Among 15 crystals of space group Im-3m that contain tellurium, one with a volume per atom of 17.1 Å³, within 0.8 Å³, was sought. Candidates were calculated one after another with PBE, using VASP 6.6.1. The candidates are listed below with their known mean atomic mass.

```
candidate  mean atomic mass (u)
Be3Te4                    76.78
InTe4                    125.04
Sc4Te                     61.48
LaTe4                    129.86
Mg7Te                     37.22
WTe4                     138.85
As4Te3                    97.50
TeO4                      38.32
BeTe3                     97.95
HfTe4                    137.78
Cd4Te                    115.45
Hf4Te                    168.31
Mg3Te                     50.13
BiTe4                    143.88
Be4Te                     32.73
```

Earlier results for crystals of space group Im-3m that contain tellurium showed that those with a higher mean atomic mass mostly had a larger volume per atom, and this guided the choice of candidates.

1. Mg7Te was calculated first. Its volume per atom was 24.0 Å³.
2. The result was too high, so a crystal with a lower mean atomic mass was taken next: Be4Te, whose mean atomic mass is 32.73 u. It gave 17.2 Å³.

The search ended here, since this was the crystal that had been sought.